Matching a target minimum direct gap within crystals that contain silicon

Goal: among 9 crystals that contain silicon, find one whose minimum direct gap is 1.20 eV, allowing 0.10 eV either way. We run PBE+D3(BJ) in ABINIT 10.8.3 for one candidate at a time. We relaxed the structures with PBEsol first and then ran the calculations on them. Known mean atomic mass of the candidates:

| candidate | structure | mean atomic mass (u) |
|---|---|---|
| ZnSiN2 | R3m | 30.4 |
| Si2PbN4 | Cc | 45.6 |
| SiO2 | rutile | 20.0 |
| Si2GeN4 | Cc | 26.4 |
| SiSnC2 | R3m | 42.7 |
| Si5PbN8 | Pm | 32.8 |
| Si5GeN8 | Pm | 23.2 |
| MgSiN2 | R3m | 20.1 |
| GeSiC2 | R3m | 31.2 |

Among crystals that contain silicon, a higher mean atomic mass has mostly gone together with a smaller minimum direct gap in earlier results, which helps guide the choice here.

The first candidate, MgSiN2, gives 1.54 eV. Too high, so the next candidate should have a higher mean atomic mass. We take Si2GeN4 (26.4 u) and get 3.40 eV. Si2GeN4 does not follow the rule of thumb: its result moved away from the target. So the mean atomic mass is not everything, and we continue. To bring the value down, we choose a crystal with a higher mean atomic mass, namely Si2PbN4 (45.6 u). The result is 1.17 eV. This crystal meets the target of 1.20 eV within the tolerance, and the search ends.